**Setting the density of AlAuTeSe (P4mm) by varying the pressure**

At which pressure does the density of AlAuTeSe (P4mm) reach 8.61 g/cm³, within 0.03 g/cm³? Calculations with PBEsol in GPAW 26.7.0 answer this. Runs can only be done at 0, 2, 4 and 8 GPa. Nothing in between is available.

The first run, at 0 GPa, gives 8.23 g/cm³. We know that pressure raises the density. With the value so far too low, the next setting to try is 4 GPa. It gives 8.60 g/cm³. The target of 8.61 g/cm³ is met within the tolerance, and the search finishes after two runs.